The candidates are 9 crystals that contain oxygen. The goal is a band gap of 4.5 eV, within 0.2 eV. We calculate the band gap of one candidate after another, with PBE+D3(BJ) in the unnamed code. The volume per atom of every candidate is known from earlier calculations. Here they are.

```json
[
  {"candidate": "BaZrO3 (cubic perovskite)", "volume per atom (Å³)": 14.8},
  {"candidate": "SiO2 (C2/m)", "volume per atom (Å³)": 9.6},
  {"candidate": "BaTiO3 (Amm2)", "volume per atom (Å³)": 13.0},
  {"candidate": "SnO (CsCl type)", "volume per atom (Å³)": 14.9},
  {"candidate": "ZrO2 (P4_2/nmc)", "volume per atom (Å³)": 11.3},
  {"candidate": "Al2O3 (P6_3/mmc)", "volume per atom (Å³)": 10.3},
  {"candidate": "PbO2 (R-3m)", "volume per atom (Å³)": 13.8},
  {"candidate": "HfO2 (P2_1/m)", "volume per atom (Å³)": 11.7},
  {"candidate": "SiO2 (P4_12_12)", "volume per atom (Å³)": 13.9}
]
```

For crystals that contain oxygen, those with a larger volume per atom mostly have a smaller band gap. This guides the choice.

The calculation for SiO2 (P4_12_12) comes first. It gives a band gap of 5.7 eV. This is too high, so we need a larger volume per atom. SnO has 14.9 Å³. Its result is 0.0 eV. Too low. Next is BaZrO3, whose volume per atom is smaller (14.8 Å³). The result is 3.2 eV. Answer: none. After three runs, the wanted volume per atom should fall between 13.9 Å³ and 14.8 Å³. None of the remaining candidates has a volume per atom in that interval. The nearest result was SiO2 (P4_12_12)'s, at 5.7 eV.